The task is to locate the biaxial strain in the (0001) plane at which W2N (P-31m) reaches a density of 16.76 g/cm³, with a tolerance of 0.03 g/cm³. Calculations were done with PBE in VASP. Only the following settings can be checked: -2, -1, 0, +1 and +2 %.

First, at 0 %: 16.93 g/cm³. The value so far is too high. Since stretching a crystal usually lowers its density, the next run moves to +1 %, which gives 16.82 g/cm³. The next setting comes from a straight line through the last two runs, which hits the target at roughly +1.5 %. Nearest available is +2 %, with 16.68 g/cm³. No available setting meets the target. Neighbours +1 % and +2 % bracket 16.76 g/cm³, yet both miss the tolerance. Closest: +1 %, at 16.82 g/cm³. Linear interpolation puts the target at about +1.4 %.

Run log, in chronological order:

```
strain (%)  density (g/cm³)
0                     16.93
1                     16.82
2                     16.68
```